### Going through crystals that contain yttrium to match a maximum zone-centre phonon frequency without LO shift

We're looking through 10 crystals that contain yttrium for a maximum zone-centre phonon frequency without LO shift of 566.0 cm⁻¹, with a tolerance of 10.0 cm⁻¹. The maximum zone-centre phonon frequency without LO shift of each candidate is calculated with MACE-MPA-0 in MACE as we go.

We can write down the mean nearest-neighbour distance for each candidate, since earlier calculations already give it:

<table>
<tr><th>candidate</th><th>structure</th><th>mean nearest-neighbour distance (Å)</th></tr>
<tr><td>LaYIn2O6</td><td>P3m1</td><td>2.290</td></tr>
<tr><td>Y2AlGa2N5</td><td>R-3m</td><td>2.210</td></tr>
<tr><td>Y2CoO4</td><td>I4/mmm</td><td>2.040</td></tr>
<tr><td>YAl2GaN4</td><td>P3m1</td><td>1.966</td></tr>
<tr><td>YAlCo3Si</td><td>P6_3/mmc</td><td>2.463</td></tr>
<tr><td>LaYMgO4</td><td>I4mm</td><td>2.092</td></tr>
<tr><td>Y3InO</td><td>Pm-3m</td><td>2.611</td></tr>
<tr><td>LuYAl2O6</td><td>R32</td><td>1.963</td></tr>
<tr><td>KYCo2O6</td><td>P4/mmm</td><td>2.042</td></tr>
<tr><td>LuY3O6</td><td>R3</td><td>2.226</td></tr>
</table>

Earlier results for crystals that contain yttrium show that those with a larger mean nearest-neighbour distance mostly have a lower maximum zone-centre phonon frequency without LO shift, so we use that to choose. Our first calculation is for YAl2GaN4, which comes to 731.5 cm⁻¹. That is too high, so a crystal with a larger mean nearest-neighbour distance comes next: Y2AlGa2N5, with a mean nearest-neighbour distance of 2.210 Å. It gives 618.3 cm⁻¹. If the change between the last two results were linear, the target would sit at a mean nearest-neighbour distance of about 2.323 Å. Among those left, LaYIn2O6 is closest at 2.290 Å. It gives 505.7 cm⁻¹. Taking a straight line through the last two results, the target lands at a mean nearest-neighbour distance near 2.247 Å, so we try LuY3O6, at 2.226 Å, and get 571.6 cm⁻¹. That matches 566.0 cm⁻¹, so the search ends here after four runs.